Screening crystals of space group I-4 for a target effective electron mass

We are looking for a crystal with an effective electron mass of 0.07 mₑ, give or take 0.01 mₑ, among 13 crystals of space group I-4. Each candidate is calculated in turn with PBEsol, using VASP. The band gap of each candidate is known from earlier calculations:

```
candidate,band gap (eV)
Mg2SiSnAs4,1.02
Li2AlBS4,2.88
YAlAg2H8,0.47
LiAl2AgTe4,1.79
LiIn2AgTe4,0.81
GaInHgS4,1.32
GaCu2BS4,1.83
CdCu2SiSe4,0.43
ScTlAg2S4,0.82
YScNb2O8,3.48
CaMgInAgSe4,1.18
In2HgSe4,0.51
CaIn2Te4,1.05
```

Previous results suggest that, for crystals of space group I-4, the effective electron mass is mostly larger where the band gap is larger. Candidates are picked with this in mind.

The calculation for YAlAg2H8, the first candidate, gives 0.34 mₑ.

Since that is too high, CdCu2SiSe4 is run next for its smaller band gap (0.43 eV). It gives 0.06 mₑ.

That is the one. Two runs in all.